For W (bcc), we look for the pressure that gives a Drude plasma energy of 8.12 eV within 0.02 eV. Each run is a calculation with PBEsol in GPAW. Only the settings 0, 5, 10 and 15 GPa can be used in the calculations.

A first calculation is made at 0 GPa. The result is 7.79 eV.

An extreme setting was tried first. Its result falls short of the target, which leaves settings on one side only. Next: 10 GPa, with 8.12 eV.

This result lies within the tolerance of the target, and the search ends here.